We screen 9 crystals that contain silver for a net spin moment per atom of 0.349 μB, with a tolerance of 0.030 μB. Each calculation uses r2SCAN in GPAW 26.7.0 and treats a single candidate.

Previous calculations provide the mean nearest-neighbour distance for all candidates. The table below collects them.

| candidate | structure | mean nearest-neighbour distance (Å) |
|---|---|---|
| FeAg | CsCl type | 2.71 |
| Ag4Mo | I4/m | 2.90 |
| KMnAgCl6 | P312 | 2.43 |
| TiAg | CsCl type | 2.83 |
| Ti2Cr2CuAgS8 | Imm2 | 2.36 |
| CoCuAgIr | P3m1 | 2.62 |
| MnAg3 | Cu3Au type | 2.90 |
| Ag2Mo | Immm | 2.68 |
| AlCoAg | P3m1 | 2.57 |

In earlier results for crystals that contain silver, a larger mean nearest-neighbour distance usually accompanies a larger net spin moment per atom. Candidates are chosen with this in mind.

We start with AlCoAg, which gives 0.509 μB. The result is too high. We therefore pick a crystal with a smaller mean nearest-neighbour distance: KMnAgCl6, at 2.43 Å. It gives 0.333 μB. It matches 0.349 μB within the tolerance. The search ends after two runs.